### Selection from crystals of space group Pmmm that contain cobalt by Fermi velocity

Which of 11 crystals of space group Pmmm that contain cobalt has a Fermi velocity of 3.41 ×10⁵ m/s, within 0.04 ×10⁵ m/s, is examined here with PBEsol in VASP 6.6.1, the Fermi velocity being calculated for one candidate at a time. The geometries used here had been obtained beforehand by relaxation with PBE. Known values of the mean atomic mass for the candidates are collected in the following table.

| candidate | mean atomic mass (u) |
|---|---|
| TiCoCu2 | 58.47 |
| TiAlCoPt | 82.22 |
| NbCoRuMo | 87.21 |
| TiTaAlCo | 78.68 |
| FeCoNiPt | 92.14 |
| CoNiPdPt | 104.78 |
| CoPdPtRu | 115.38 |
| CoNiMo2 | 77.38 |
| CoAgPdPt | 117.08 |
| MnCoPdPt | 103.84 |
| Fe2CoAg | 69.62 |

In earlier results for crystals of space group Pmmm that contain cobalt, crystals with a higher mean atomic mass were mostly found to have a lower Fermi velocity, and this was taken into account in choosing the next candidate.

Calculation of CoPdPtRu as the first candidate yields 2.97 ×10⁵ m/s. The result lies below the target. Accordingly, MnCoPdPt, whose mean atomic mass of 103.84 u is lower, is calculated next and gives 2.83 ×10⁵ m/s. For MnCoPdPt, the result departs from the target rather than approaching it, which shows that the mean atomic mass does not fully determine the outcome. The search proceeds. To raise the result, a crystal with a lower mean atomic mass is selected: TiTaAlCo (78.68 u). Its calculation yields 3.40 ×10⁵ m/s. This crystal meets the target within the tolerance and is thus the one being looked for.